On the biaxial strain in the (11-20) plane required for a chosen minimum direct gap in MgSe (wurtzite)

This study identifies, by calculation, the biaxial strain in the (11-20) plane required for the minimum direct gap of MgSe (wurtzite) to equal 2.44 eV within 0.02 eV. All runs use PBEsol as implemented in VASP. The settings considered here are limited to 0, +1.5, +3 and +4.5 %.

The first calculation, at 0 %, gives 2.52 eV. The starting setting lay at the end of the available range and produced a value that was too high. Only settings on one side are thus admissible, and +3 %, tested next, gives 2.26 eV. A linear estimate based on the last two runs places the target near +0.9 %. The closest setting available is +1.5 %, which yields 2.45 eV. Agreement with 2.44 eV is thus achieved within the tolerance, concluding the search after three runs.